Using SevenNet 0.13.0 with SevenNet-l3i5, 11 crystals of space group Pm that contain molybdenum are screened one at a time for a minimum optical phonon frequency of 63.45 cm⁻¹, within 2.00 cm⁻¹.

Each candidate's mean atomic mass is available beforehand, as listed here.

| candidate | mean atomic mass (u) |
|---|---|
| NbPt4W6Mo | 173 |
| TaCo3Ru3Mo | 95 |
| HfTiMo2Si8 | 54 |
| TiCo3Ru3Mo | 78 |
| Ti3MoSi4 | 44 |
| NbCo3Ru3Mo | 84 |
| Ti4W3MoSi8 | 66 |
| Co3Ru3WMo | 95 |
| Cu2Ir2W3Mo | 145 |
| Hf2TiMoSi4 | 77 |
| TiNiMo2Ge8 | 73 |

Guided by earlier results for crystals of space group Pm that contain molybdenum, where a higher mean atomic mass mostly came with a lower minimum optical phonon frequency, the search picks candidates accordingly.

The first candidate is TaCo3Ru3Mo, and its minimum optical phonon frequency comes out as 58.49 cm⁻¹. The value is below target. A lower mean atomic mass should help, so NbCo3Ru3Mo (mean atomic mass 84 u) was run next and gives 65.10 cm⁻¹. That matches the target of 63.45 cm⁻¹, and the search ends after two runs.